# Finding the right pressure for a chosen mean nearest-neighbour distance in W2MoN3 (I4/mmm)

We look for the pressure that gives W2MoN3 (I4/mmm) a mean nearest-neighbour distance of 2.1275 Å, within 0.0006 Å. Each run is a CHGNet 0.3.0 calculation in the chgnet package. Runs were possible at a fixed set of settings only. These were 0, 2, 4 and 6 GPa.

The first run is at 0 GPa. It gives 2.1387 Å. It is known that pressure usually brings the atoms closer together. With the value too high, the search turns to 4 GPa. The result there is 2.1309 Å. A linear estimate puts the target at roughly 5.7 GPa. We try 6 GPa, the nearest setting, and get 2.1273 Å. The value is within the tolerance. No further runs are needed.